The aim of this search is to identify, among 12 crystals of two elements, one whose bulk modulus equals 63.2 GPa to within 9.0 GPa. Each candidate was calculated individually with the unnamed code at the r2SCAN+rVV10 level. Each candidate's volume per atom is already known from earlier calculations, and the values are tabulated as follows.

| candidate | volume per atom (Å³) |
|---|---|
| WTe2 (P6_3/mmc) | 25.69 |
| BP (P-6m2) | 16.38 |
| BAs (zinc blende) | 13.61 |
| TaSe2 (P6_3/mmc) | 22.39 |
| GeTe (Pnma) | 26.96 |
| MoO3 (Pnma) | 12.36 |
| Al2O3 (R-3c) | 8.47 |
| WB2 (P6_3/mmc) | 9.09 |
| GeSe (Pnma) | 23.77 |
| MnAl (P4/mmm) | 13.28 |
| CdI2 (CdI2 type) | 35.91 |
| GeS (Pnma) | 21.17 |

Earlier results for crystals of two elements show that those with a larger volume per atom mostly have a lower bulk modulus, and this trend was used to guide the choice of candidates. We began with GeTe, obtaining a bulk modulus of 25.1 GPa. As the result falls short of the target, we turned to GeSe, whose volume per atom is smaller (23.77 Å³). The calculated value is 28.3 GPa. The result is under the target, so we moved to GeS, a crystal with a smaller volume per atom (21.17 Å³). Its value is 29.9 GPa. The value lies below the target. The next candidate, BP, has a smaller volume per atom of 16.38 Å³ and yields 70.6 GPa. This is the crystal sought, identified after four runs.